## Target density of TiCu (WC type) and the corresponding biaxial strain in the (0001) plane

The task is to find the biaxial strain in the (0001) plane at which the density of TiCu (WC type) reaches 6.921 g/cm³, to within 0.020 g/cm³. Calculations with PBEsol in VASP are used to answer it. For this study, calculations are possible at -2.4, -1.6, -0.8 and 0 % and at no other setting.

Starting at 0 %, the value obtained is 6.725 g/cm³. Because stretching a crystal usually lowers its density, a value that is too low points towards −1.6 %. That setting is run next and yields 6.879 g/cm³.

On a linear estimate the target lies at roughly −2.04 %, so the next run was at −2.4 %. It gives 6.962 g/cm³. The bracketing settings −2.4 % and −1.6 % are neighbours, and neither brings the result within tolerance of the target, which is 6.921 g/cm³. Of the two, −2.4 % is closer, at 6.962 g/cm³. A linear fit between them meets the target at approximately −2.00 %.